Finding the share of Ge replaced by Si that gives Ge3N4 (P6_3/m) a chosen density

At which share of Ge replaced by Si does the density of Ge3N4 (P6_3/m) reach 3.963 g/cm³, to within 0.100 g/cm³? Calculations with r2SCAN in the unnamed code are used to find out. Calculations can be run only at the following settings: 0, 33.3, 66.7, 83.3 and 100 %.

The first run, at 100 %, gives 3.200 g/cm³.

With the first run already at an end of the range and its value too low, there was just one direction left to go. Moving that way to 66.7 % gave 3.981 g/cm³.

This is within the tolerance of the target, and the search is complete.

An interpolation between the runs puts the point of exactly 3.963 g/cm³ at roughly 67.5 %.